## Finding a crystal with a target net spin moment per atom among crystals of space group P4/mmm

Here we search among 12 crystals of space group P4/mmm for a crystal with a net spin moment per atom of 2.17 μB, give or take 0.07 μB. Each candidate is calculated separately with r2SCAN in the unnamed plane-wave code. The structures used here were not relaxed with the same method but had been relaxed beforehand with PBEsol.

We can draw on earlier calculations here, since they give the density of states near the Fermi level of every candidate. The table that follows summarizes them.

```
candidate  DOS within 0.2 eV of the Fermi level (states/eV per atom)
Ba2MnCrO6                                                        0.4
Fe6AuPt                                                          1.0
Al2Co6C                                                          0.6
ZnCoPb2O4                                                        0.3
Fe5Ni4Pt                                                         0.6
FeCo2Ni                                                          0.7
Fe4CoPd5                                                         0.6
Fe2NiRu                                                          1.2
ZnCoPb2S4                                                        0.4
MnCoNi6                                                          0.9
Fe6AgPt                                                          1.0
MnAl2Ir                                                          0.5
```

For crystals of space group P4/mmm, earlier results suggest that a higher density of states near the Fermi level usually goes together with a larger net spin moment per atom. This gives us a useful hint about which candidate to try next.

Our first choice is MnAl2Ir. Its net spin moment per atom turns out to be 0.63 μB. Since the result is too low, the next candidate should have a higher density of states near the Fermi level. Fe6AuPt, at 1.0 states/eV per atom, gives 2.19 μB. Since this result falls within the tolerance, we have found the crystal that matches 2.17 μB, after two runs.